At which strain along [1-100] under uniaxial stress does the mean nearest-neighbour distance of Ge2BiSbS5 (R3m) come to 2.659 Å, within 0.001 Å? I used rev-vdW-DF2 calculations in CP2K to find out. Calculations are possible at 0, +1.5, +3 and +4.5 % only, and at no other setting.

The first run, at 0 %, gives 2.669 Å.

At the extreme setting used first, the result was too high. I therefore turned to the remaining side and ran +3 %, which gives 2.659 Å.

I accepted this value, since it lies within the tolerance, and made no further runs.